Using PBEsol in CP2K, we calculate the minimum direct gap of 10 crystals of space group P3m1 in sequence until one reaches 4.33 eV within 0.20 eV. Before the calculations, each crystal structure was relaxed with r2SCAN. The mean atomic mass of each candidate is already known and listed below.

| candidate | mean atomic mass (u) |
|---|---|
| ZrSi3O8 | 25.3 |
| TiSiC2 | 25.0 |
| HfSi3O8 | 32.6 |
| TiSi3O8 | 21.7 |
| MgCdSe2 | 73.7 |
| CaTiN2 | 29.0 |
| Al2SbAs | 62.7 |
| Zn3HgS4 | 65.6 |
| AlGa4InN6 | 42.1 |
| ZrHfGeO6 | 48.7 |

Prior data on crystals of space group P3m1 link a higher mean atomic mass with a smaller minimum direct gap in most cases. This relation directs the search. The first candidate is TiSiC2, with a minimum direct gap of 1.32 eV. This is too low, so a crystal with a lower mean atomic mass follows: TiSi3O8, with 21.7 u. It gives 4.30 eV. The search concludes with this crystal, which matches the target.